This search looks for the pressure that brings the basal-plane product of resistivity and mean free path of CuPt (R-3m) to 6.55 ×10⁻¹⁶ Ω m², to within 0.01 ×10⁻¹⁶ Ω m², using PBEsol in the unnamed plane-wave code. Because runs can only be performed at 0, 5, 10, 15 and 20 GPa, the question comes down to choosing among these settings.

The first run, at 0 GPa, gives 6.57 ×10⁻¹⁶ Ω m².
The search began at the edge of the range, where the result turned out too high. That narrowed the options to settings on one side only, and the following run, with 5 GPa, gives 6.51 ×10⁻¹⁶ Ω m².
In the end no setting hits the mark. The neighbouring settings 0 GPa and 5 GPa give results that bracket the target of 6.55 ×10⁻¹⁶ Ω m², yet neither falls within the tolerance. The closer of the two is 0 GPa, at 6.57 ×10⁻¹⁶ Ω m², and a straight line between the two results would reach the target at roughly 1.7 GPa.